For ZrHf3CN3 (R3m), we search for the strain along [0001] under uniaxial stress that gives a density of 11.81 g/cm³, within 0.01 g/cm³, using PET-OMat-S as implemented in UPET 0.3.1. We compute this quantity only at -1, -0.5, 0, +0.5 and +1 %.

A first calculation at 0 % gives 11.76 g/cm³. Because stretching a crystal usually lowers its density and the present value is too low, we choose -0.5 % as the next setting. It gives 11.78 g/cm³. A straight line through the last two runs reaches the target at about -1.25 %. The nearest available setting, -1 %, gives 11.81 g/cm³. This run satisfies the tolerance and completes the search.

We summarize all of these runs below, in the order in which they were made.

```
strain (%),density (g/cm³)
0,11.76
-0.5,11.78
-1,11.81
```